## Finding the biaxial strain in the (010) plane that gives ZrTi3N4 (C2/m) the wanted volume per atom

The question here is what biaxial strain in the (010) plane brings the volume per atom of ZrTi3N4 (C2/m) to 10.409 Å³, to within 0.020 Å³. Calculations with MACE-MPA-0 in MACE 0.3.16 answer it. Calculations were possible at 0, +1, +2 and +3 %, and at no other settings.

Run 1 at +3 % comes out at 10.693 Å³. The value so far is too high. Since stretching a crystal usually gives it more volume, the next run goes to +2 %, which gives 10.553 Å³. A straight line through the last two runs reaches the target at about +1.0 %. The nearest available setting is +1 %, which gives 10.418 Å³. Close enough to the target of 10.409 Å³. Done after three runs.